The mean nearest-neighbour distance of PbSe (rock salt) depends on the share of Pb replaced by Cd, and the task is to find the setting at which it equals 2.927 Å within 0.010 Å. All calculations use HSEsol in the unnamed code. It should be kept in mind that the runs are restricted to the settings 0, 25, 50, 75 and 100 %.

The initial run is made at 0 % and gives 3.049 Å. With the first run at an extreme setting and its value too high, all remaining choices lay on one side. Of these, 25 % was taken next. Its result was 2.995 Å. By a linear estimate from the two most recent runs, the target lies at about 56 %. The calculation at the nearest available setting, 50 %, gives 2.934 Å. The value now agrees with the target of 2.927 Å within the tolerance, and the search is complete after three runs.